Which of 12 crystals that contain antimony has a maximum zone-centre phonon frequency without LO shift of 316.5 cm⁻¹, within 7.0 cm⁻¹? Calculations in CP2K with PBE+D3(BJ) answer this, one candidate after another. For each candidate, earlier calculations provide the volume per atom. The table collects these values.

```
candidate  structure  volume per atom (Å³)
InBSbAs          R3m                  23.3
Al2SbAs         P3m1                  26.0
GaIn2Sb3        Imm2                  33.3
BiSbS3           R3m                  24.5
Al5Sb3As2      I-4m2                  26.6
GaAlSb2        P-4m2                  29.2
In4SbAsP2      P-4m2                  28.8
BiSbSe3          R3m                  27.4
GaIn2Sb3       I-4m2                  33.3
BiSbTe3          R3m                  33.0
Cd2SbCl          R3m                  33.2
GaInSbP          R3m                  27.5
```

Earlier results for crystals that contain antimony show a pattern. Those with a larger volume per atom mostly have a lower maximum zone-centre phonon frequency without LO shift. This guides our choice among them.

GaInSbP is the first candidate. It gives a maximum zone-centre phonon frequency without LO shift of 330.5 cm⁻¹. The value is too high. We therefore choose a crystal with a larger volume per atom. That crystal is GaAlSb2 (P-4m2), with 29.2 Å³. It gives 325.1 cm⁻¹. A linear estimate from the last two results points to a volume per atom of about 31.9 Å³. The closest remaining candidate is BiSbTe3, with 33.0 Å³. Its result is 161.2 cm⁻¹. The search ends here without a match. The results so far, together with the rule that guided the search, place the wanted volume per atom between 29.2 Å³ and 33.0 Å³. None of the untried candidates has a volume per atom in that range. The closest result was that of GaAlSb2 (P-4m2), at 325.1 cm⁻¹.